# A screen of crystals of space group Imma by net spin moment per atom

The question is which of 15 crystals of space group Imma has a net spin moment per atom of 0.37 μB, within 0.04 μB. To answer it, the net spin moment per atom is calculated with PBEsol in VASP, one candidate after the other. The mean nearest-neighbour distance of each candidate is known from earlier calculations and is listed below.

```
candidate,mean nearest-neighbour distance (Å)
LiTiCrO4,1.95
NiPd,2.59
SrFePt,2.79
SrRuO3,2.07
ZnNi2O4,1.92
MnFeNiO4,1.91
Li2NiCuO4,1.94
TiAlCu,2.59
InCuSnO4,2.06
CoNi,2.44
Cr2FeO4,1.95
TiNbCoRu,2.64
ZnCoSiO4,1.85
CeCoRu,2.61
V2AlO4,1.94
```

Within crystals of space group Imma, those with a larger mean nearest-neighbour distance have mostly shown a larger net spin moment per atom in earlier results, and this guides the search. Calculating TiAlCu first gives a net spin moment per atom of 0.30 μB. Too low. A larger mean nearest-neighbour distance should help, so TiNbCoRu (2.64 Å) comes next and yields 0.38 μB. This crystal is the one that was looked for, and the search ends here.